## A hunt through crystals of three elements for a target band gap

The search is for one of 11 crystals of three elements with a band gap of 3.914 eV, give or take 0.200 eV. Each candidate is calculated in turn with PBE+D3(BJ) in Quantum ESPRESSO. The structures themselves were not relaxed in these calculations. That step had been done earlier with PBEsol. To guide the search, the mean atomic mass of each candidate is listed below:

\begin{tabular}{lr}
\hline
candidate & mean atomic mass (u) \\
\hline
CsPb2Cl5 (I4/mcm) & 90.6 \\
In3Ag5S4 (Cm) & 84.3 \\
GaInSb2 (F-43m) & 107.0 \\
Ag3Cl2F (I4/mmm) & 68.9 \\
AlGaO3 (R3c) & 28.9 \\
La2AlAs3 (P-6m2) & 88.3 \\
MgZn7O8 (Pm) & 38.1 \\
Ca3SbP (Pmm2) & 54.6 \\
KCuO2 (Cmcm) & 33.7 \\
Hg3Se2S (Imm2) & 132.0 \\
MgCd2Se3 (I-4m2) & 81.0 \\
\hline
\end{tabular}

For crystals of three elements, earlier results show that mean atomic mass and band gap tend to move in opposite directions: a higher mean atomic mass mostly means a smaller band gap. We use this to pick the next candidate. The first candidate is MgZn7O8, with a band gap of 1.123 eV. The value lies below the target. A crystal with a lower mean atomic mass should help, so AlGaO3 (28.9 u) is next, giving 3.971 eV. So this is the crystal we set out to find, and it took two runs to get there.